Targeting a prescribed lattice parameter b of AlGa2N3 (Cm) via the share of N replaced by S

We determine the share of N replaced by S at which the lattice parameter b of AlGa2N3 (Cm) reaches 3.262 Å within 0.004 Å, using PBE calculations in VASP 6.6.1. Calculations are available only at the following settings: 0, 5.56, 8.33 and 16.67 %.

The first setting, 0 %, yields 3.188 Å. An extreme setting was tried first. Its result was too low, which leaves only the settings on one side of it. Of these, 5.56 % is run next and gives 3.229 Å. Taking the last two results as linear gives about 10.0 % for the target. The nearest available setting is 8.33 %, with 3.244 Å. The change was in the right direction but insufficient. Continuing to 16.67 % gives 3.264 Å. This meets the target of 3.262 Å within tolerance, and the search stops.